# Selection of a crystal by formation energy from crystals that contain cadmium

We screen 15 crystals that contain cadmium for a formation energy of −1.8129 eV/atom, within 0.0600 eV/atom, calculating one candidate after another with PBE in CP2K. From earlier calculations, the candidates have the following volumes per atom.

```
candidate            volume per atom (Å³)
Zn3CdTe4 (P-43m)                   31.343
MgCdO2 (P4/mmm)                    12.202
Al2Cd3O6 (R3m)                     13.011
SrCd (CsCl type)                   34.757
RbCd2AsSe (I-4m2)                  35.429
MgCd2Ag4Sn (R-3m)                  20.185
TaCd3 (Cu3Au type)                 19.943
Zn2Cd2GeSn3O12 (R3)                12.518
MgZn4CdO6 (C2)                     13.159
Cd4Te2SeS (P2/m)                   25.600
Cd3HgPd3Sn (Pm)                    19.448
CdIBr (P4/nmm)                     33.210
CdCO3 (R-3c)                       12.126
Cd3Se2S (P3m1)                     28.709
CdSiO3 (Cm)                        11.691
```

In crystals that contain cadmium, earlier results link a larger volume per atom mostly to a higher formation energy. This trend guides which candidate comes next.

MgZn4CdO6 comes first and gives −1.4969 eV/atom.

The result is too high. Next is CdCO3, whose volume per atom is smaller (12.126 Å³), giving −1.3199 eV/atom.

Against the rule of thumb, CdCO3 moved the result away from the target. The volume per atom is not all that counts, and the search goes on. To lower the result, CdSiO3 is chosen for its smaller volume per atom of 11.691 Å³. It gives −1.8017 eV/atom.

This is within tolerance of the target, −1.8129 eV/atom, so this crystal is the one sought. The search took three runs.